Which biaxial strain in the (0001) plane gives the wanted in-plane stress for B7P3N4 (R3m)

Target: an in-plane stress of 4.21 GPa for B7P3N4 (R3m), within 0.80 GPa. The setting to vary is the biaxial strain in the (0001) plane. All runs use PET-MAD-S 1.6 in UPET. Settings are fixed in advance. They are -1.5, -0.75, +0.75 and +1.5 %, and runs are possible at these only.

At +1.5 %, the first calculation gives 7.45 GPa. So far the result is too high. Since more stretching needs more tensile stress, the search moves to -0.75 %. That run gives -3.79 GPa.

The last two runs suggest, on a straight line, a setting of about +0.85 %. The nearest available one is +0.75 %. At +0.75 %, the value is 3.84 GPa. The result meets the target of 4.21 GPa within the tolerance. The search stops after three runs.